Here is the question. At which pressure does the volume per atom of Zr2HfTiO8 (P-42m) reach 10.57 Å³, within 0.02 Å³? We answer it with PET-OMAD-S calculations in UPET. Nothing between the listed points is computed. The available settings are 0, 2.5, 5, 7.5 and 10 GPa.

The first run is at 0 GPa. It gives 10.68 Å³. The value came out too high. What we know is that pressure lowers the volume per atom. So 5 GPa is the sensible next step. It gives 10.45 Å³. Use the last two points for a linear estimate. That gives about 2.4 GPa. The available setting nearest to it is 2.5 GPa, with 10.56 Å³. This meets the target 10.57 Å³ within the tolerance. No more runs are needed.